The question was which of 9 crystals that contain zirconium has a formation energy of −2.1548 eV/atom, within 0.0800 eV/atom. The formation energy had to be calculated with PBEsol in SIESTA 5.4.2 for one candidate at a time.

As a starting point, here are the mean nearest-neighbour distances of the candidates from earlier calculations.

```
candidate                  mean nearest-neighbour distance (Å)
ZrTi2MoS8 (C2/m)                                        2.4294
ZrTi7Si8 (Pmmm)                                         2.6195
Zr2NbCN2 (Immm)                                         2.2503
Zr3TaSi3Ge (Pmm2)                                       2.6704
Ba2CaZrHf2O9 (Amm2)                                     2.1802
ZrGeO3 (cubic perovskite)                               2.2162
ZrHfTi2N4 (Pmmm)                                        2.1852
Zr2Hf2N3 (R3m)                                          2.2469
ZrMnO3 (R3c)                                            2.0559
```

Earlier results for crystals that contain zirconium show that those with a larger mean nearest-neighbour distance mostly have a higher formation energy. I used this to guide the choice of candidates.

The first candidate was Zr2NbCN2, for which the formation energy came out as −1.6096 eV/atom. Since this exceeds the target, I turned to a crystal with a smaller mean nearest-neighbour distance, namely Ba2CaZrHf2O9 (2.1802 Å), and obtained −3.5914 eV/atom. A linear estimate from the last two results gives a mean nearest-neighbour distance of about 2.2310 Å. The closest remaining candidate is ZrGeO3, with 2.2162 Å, which gave −2.2078 eV/atom. At −2.2078 eV/atom, ZrGeO3 meets the target of −2.1548 eV/atom, and no further runs were needed after three runs.